To find the strain along [0001] under uniaxial stress that gives Si5Ge4C (R3m) a density of 3.923 g/cm³ within 0.005 g/cm³, I ran PBEsol calculations in VASP 6.6.1. Runs are possible only at -2, -1, 0, +1 and +2 %.

At 0 %, the first run gives 3.876 g/cm³.

The value so far is too low. Since stretching a crystal usually lowers its density, the next run was −1 %, which gave 3.899 g/cm³.

A linear estimate through the last two runs gives about −2.0 %. −2 % is the nearest setting there, with 3.922 g/cm³.

That is close enough to 3.923 g/cm³, so no further runs are needed.

Here are the runs, in the order in which they were made:

```
strain (%)  density (g/cm³)
0                     3.876
−1                    3.899
−2                    3.922
```